Which biaxial strain in the (001) plane sets the minimum optical phonon frequency of CoSi (P2_13) to a given value

Question: at what biaxial strain in the (001) plane does the minimum optical phonon frequency of CoSi (P2_13) reach 206 cm⁻¹, within 1 cm⁻¹? I answered this with PBEsol calculations in VASP 6.6.1. Only -0.5, 0, +0.5 and +1 % can be run, and nothing in between.

Starting at 0 % gives 203 cm⁻¹. That is too low, and one run does not show which direction helps, so I ran +1 % as well: 194 cm⁻¹. From a linear estimate the target lies at about -0.33 %, so next is -0.5 %, the closest available. It gives 206 cm⁻¹. The target was 206 cm⁻¹, and this result is within the tolerance, which ends the search.

All runs described above, in the order they were made:

```json
[
  {"strain (%)": 0, "min. optical phonon at Γ (cm⁻¹)": 203},
  {"strain (%)": 1, "min. optical phonon at Γ (cm⁻¹)": 194},
  {"strain (%)": -0.5, "min. optical phonon at Γ (cm⁻¹)": 206}
]
```